## Screening of crystals that contain antimony for a target density

Target: a density of 4.69 g/cm³ within 0.10 g/cm³, among 10 crystals that contain antimony. Each candidate was calculated individually with PBEsol+U using VASP 6.6.1.

Known values of the mean atomic mass for the candidates are as follows.

```
candidate,structure,mean atomic mass (u)
ZnAlSbSe,R3m,73.3
SrCaMg4Sb4,P2/m,71.2
TiZnSb2S6,R3,54.9
ScNiSb,half-Heusler,75.1
SrEuMg4Sb4,P2/m,82.4
FeSbI,Pmn2_1,101.5
BaSrMg4Sb4,P2/m,80.9
MgZnSi2Sb2As2,C2,67.4
MgTiSb2S6,R3,50.8
TiCdSb2S6,R3,59.6
```

Earlier results for crystals that contain antimony show that those with a higher mean atomic mass mostly have a higher density. This trend guided the choice of candidates.

Starting with ScNiSb, the density comes out as 6.96 g/cm³. To lower the result, a candidate with a lower mean atomic mass was selected: MgTiSb2S6, with 50.8 u. It gives 3.91 g/cm³. A straight line through the last two points reaches the target at a mean atomic mass of about 57.0 u. Among the candidates not yet calculated, TiZnSb2S6 (54.9 u) is closest and yields 4.39 g/cm³. Linear estimate: a mean atomic mass of about 57.5 u. Nearest remaining candidate: TiCdSb2S6, with 59.6 u. Result: 4.46 g/cm³. A straight line through the last two results puts the target at a mean atomic mass of about 75.0 u. Of the remaining candidates, ZnAlSbSe (73.3 u) comes nearest and gives 4.72 g/cm³. With this result within the tolerance, the search is complete. It required five runs.